Among 14 crystals of three elements, we look for one whose volume per atom comes to 23.75 Å³, allowing 0.80 Å³. The volume per atom is obtained with PBE+U in VASP 6.6.1, candidate by candidate.

The table below lists the mean atomic mass of each candidate, which is already known.

| candidate | structure | mean atomic mass (u) |
|---|---|---|
| EuCd4Ni4 | P6_3/mmc | 93 |
| Li2Eu2Sn | Fdd2 | 87 |
| VMn5O8 | C2/m | 32 |
| NaV7O12 | R-3 | 29 |
| TmMnO3 | P6_3cm | 54 |
| GdIn4Ir | P2_1/m | 135 |
| Eu6Cu15Ag8 | Fm-3m | 94 |
| CsMn2F5 | Imma | 42 |
| BaGd2Se4 | Pnma | 110 |
| SiGeO4 | F-43m | 27 |
| FeWO4 | P2/c | 51 |
| Cr3Co9O16 | C222 | 34 |
| SrMn2O4 | Pnma | 37 |
| Eu3Mg3Sb4 | I-43d | 102 |

Within crystals of three elements, earlier results show the volume per atom mostly rising as the mean atomic mass does, so that a higher mean atomic mass points to a larger volume per atom. This guides the selection.

We begin with SrMn2O4, which gives 11.90 Å³. Being too low, the value points to a higher mean atomic mass. Accordingly, EuCd4Ni4 (93 u) is calculated next, giving 19.05 Å³. The linear estimate from the last two results is a mean atomic mass of about 130 u. Closest to this among those left is GdIn4Ir at 135 u, giving 23.60 Å³. This crystal is the one sought, and the search ends after three runs.